Search for the biaxial strain in the (0001) plane that gives Al5InN6 (P3m1) the wanted band gap

Here the question is at what biaxial strain in the (0001) plane the band gap of Al5InN6 (P3m1) comes to 1.128 eV within 0.020 eV, and it is answered by PBEsol calculations run in VASP 6.6.1. At -3, -2, -1 and 0 %, and at no other setting, runs could be performed.

Starting at 0 %, the calculation yields 1.433 eV. Here the opening run sat at a limit of the range and came out too high. The search therefore turns to the remaining side, where -1 % gives 1.343 eV.

Joining the last two runs by a straight line gives an estimate of about -3.4 %, and the closest setting that can be used, -3 %, gives 1.119 eV. Since this is within the tolerance, no further runs are needed, and the search is complete after three runs.

In the table that follows, each run mentioned above appears in the order in which it was performed.

| strain (%) | band gap (eV) |
|---|---|
| 0 | 1.433 |
| -1 | 1.343 |
| -3 | 1.119 |